Tuning the density of Ni4SiGeO8 (F-43m) by biaxial strain in the (001) plane

I need the biaxial strain in the (001) plane at which Ni4SiGeO8 (F-43m) has a density of 5.722 g/cm³, with a tolerance of 0.010 g/cm³. To find it I ran CHGNet 0.3.0 calculations in the chgnet package at several settings. My runs are limited to -4.5, -3, -1.5 and 0 %.

My first setting was 0 %, which gives 5.516 g/cm³. Status: the value is too low. From physics, stretching a crystal usually lowers its density. I therefore ran -3 % next, which returned 5.659 g/cm³. A straight line through the last two runs reaches the target at about -4.3 %. The nearest available setting is -4.5 %, which gives 5.722 g/cm³. That meets the target within tolerance. I ended the search after three runs.